Memo: band gap requirement and candidate selection among crystals of four elements

This memo reports a search among 12 crystals of four elements for one with a band gap of 1.75 eV, to within 0.10 eV. Candidates are calculated one after another with r2SCAN using the unnamed code. Known values of the mean nearest-neighbour distance, from earlier calculations, are as follows.

```
candidate           mean nearest-neighbour distance (Å)
Na2CoSnO4 (C2/m)                                 2.1568
LaTaSi2O8 (I-4m2)                                1.7390
AlInSbP (P3m1)                                   2.5636
ZrVN2Cl (I-4m2)                                  2.0607
MgAl4As4Se (R3m)                                 2.4626
Zr2HfTiO8 (P2/m)                                 2.0372
NiCuPdSb (Pmmm)                                  2.6676
AlIn3Sb3N (P3m1)                                 2.5357
HfSnPb2O6 (P4/mmm)                               2.2100
SrAgBiSe3 (P2_1/m)                               2.8599
MgZnTeSe (Cc)                                    2.5468
Rb4Ni3Pd3S8 (C2)                                 2.5176
```

For crystals of four elements, earlier results link a larger mean nearest-neighbour distance to a smaller band gap in most cases. The choice of candidates follows that trend.

1. Run 1: HfSnPb2O6, with 2.96 eV.
2. With the result too high, the search moves to Rb4Ni3Pd3S8, whose mean nearest-neighbour distance is 2.5176 Å, a larger value. It yields 1.14 eV.
3. The next choice follows a straight line through the last two results, which reaches the target at a mean nearest-neighbour distance near 2.4145 Å. Nearest remaining is MgAl4As4Se (2.4626 Å), with 1.73 eV.

Since this crystal fits, the search stops after three runs.